Using SevenNet with SevenNet-0, candidates from 12 crystals of space group R3 that contain oxygen are calculated one by one until the Young's modulus matches 142.57 GPa within 4.00 GPa.

Before starting, look at the formation energy of the candidates, which earlier calculations provide:

```
candidate,formation energy (eV/atom)
In3SbO6,-1.4681
Li2TaBiO6,-1.9701
ScTiAl2O6,-3.0640
Mg2GeSnO6,-2.1300
MgZnSi2O6,-2.4486
Ti2AlGaO6,-2.5956
YGaIn2O6,-2.1246
MgZnSn2O6,-1.8397
ScAl3O6,-3.1408
MgZnGe2O6,-1.8800
LiGaSn2O6,-1.7527
Mg2HfSiO6,-2.9215
```

In earlier results for crystals of space group R3 that contain oxygen, crystals with a higher formation energy mostly show a lower Young's modulus. That is the rule used here to select candidates.

The search begins with Ti2AlGaO6, whose Young's modulus is 150.36 GPa.

Too high. A higher formation energy is needed, so MgZnSi2O6 (−2.4486 eV/atom) is next, giving 225.84 GPa.

Contrary to the rule of thumb, the result for MgZnSi2O6 lies further from the target, which shows that formation energy is not all that matters. We carry on. Since the result is too high, we pick a crystal with a higher formation energy, namely In3SbO6 (−1.4681 eV/atom), and get 111.65 GPa.

Taking a straight line through the last two points, the target falls at a formation energy of about −1.7336 eV/atom. Nearest among the rest is LiGaSn2O6 at −1.7527 eV/atom, giving 142.86 GPa.

Since the result lies within the tolerance, the search is over and this crystal is the one sought.